We look for the pressure that brings the bulk modulus of LaC2 (I4/mmm) to 128.26 GPa within 2.00 GPa, calculating with PBEsol in VASP. Calculations are available only at the following settings: 0, 2.5, 5, 7.5 and 10 GPa.

At 0 GPa, the starting point, the calculation gives 102.08 GPa. At the outer end of the range, the first run fell short of the target. This leaves one direction open, and the protocol continues with 2.5 GPa. The value obtained there is 113.33 GPa. The last two runs, joined by a straight line, point to roughly 5.8 GPa. The closest setting that can be used is 5 GPa, and it yields 124.30 GPa.

The direction was right and the step too short, so 10 GPa is tried next and yields 145.35 GPa. The runs at 5 GPa and 10 GPa fall on either side of the target, so we try 7.5 GPa between them and obtain 134.97 GPa. Settings 5 GPa and 7.5 GPa are adjacent, and their results enclose the target of 128.26 GPa. Both miss it by more than the tolerance. The best available choice is 5 GPa, which gives 124.30 GPa. A straight line between the two points crosses the target near 5.9 GPa.